**Pressure as a handle on the maximum zone-centre phonon frequency without LO shift of Cu2O (Pn-3m)**

We look for the pressure at which Cu2O (Pn-3m) has a maximum zone-centre phonon frequency without LO shift of 670 cm⁻¹, within 4 cm⁻¹, using PBE in Quantum ESPRESSO 7.5. Only the settings 0, 2.5, 5 and 7.5 GPa are available for runs.

At 5 GPa, the first result is 658 cm⁻¹. This is too low, and one run does not tell us which way to go. A second run at 2.5 GPa gives 638 cm⁻¹.

A straight line through the last two runs reaches the target at about 6.5 GPa. The nearest available setting is 7.5 GPa, which gives 679 cm⁻¹. Neither 5 GPa nor 7.5 GPa gives a result within the tolerance, although the target of 670 cm⁻¹ lies between them and no setting lies between the two. Of these, 7.5 GPa is closest, with 679 cm⁻¹. Drawing a straight line between the two results, the target would be reached at about 6.4 GPa.